We run VASP with PBEsol at several values of the biaxial strain in the (001) plane until the band gap of MgO (rock salt) lies within 0.020 eV of 4.427 eV. The setup permits runs at 0, +0.8, +1.6 and +2.4 %. No intermediate or further settings enter the calculation.

We begin with a run at 0 %. It gives 4.650 eV. An extreme setting opens the search, and its result exceeds the target. The remaining candidates therefore all lie on one side. The protocol now runs +1.6 % and records 4.414 eV. This lies within the tolerance, and the search ends after two runs. Exactly 4.427 eV would follow at about +1.512 %, by interpolation between the runs.